Which of 8 crystals of space group P4/mmm attains a maximum atomic spin moment of 1.94 μB, within a tolerance of 0.09 μB? Candidates are calculated in turn, at the PBE+U level in GPAW 26.7.0. The calculations start from structures that had been relaxed with PBEsol.

For each candidate the density of states near the Fermi level has been computed before, and the results are set out here.

| candidate | DOS within 0.2 eV of the Fermi level (states/eV per atom) |
|---|---|
| La2AlFeO6 | 0.031 |
| La2VCoO6 | 0.327 |
| La2TiFeO6 | 0.217 |
| La2VCoSe6 | 0.354 |
| NbFePb2O6 | 0.029 |
| CdCoO3 | 0.429 |
| La2VCoS6 | 0.214 |
| Sr2FeCoO6 | 0.413 |

In earlier results for crystals of space group P4/mmm, the densities of states near the Fermi level and maximum atomic spin moments have mostly moved in opposite directions, a higher density of states near the Fermi level usually meaning a smaller maximum atomic spin moment. The selection follows this pattern.

We begin with La2TiFeO6, which gives 3.98 μB.

This is too high, so a crystal with a higher density of states near the Fermi level is taken next: CdCoO3, whose density of states near the Fermi level is 0.429 states/eV per atom. It gives 1.98 μB.

This is the crystal that was looked for, and no further candidates need be examined.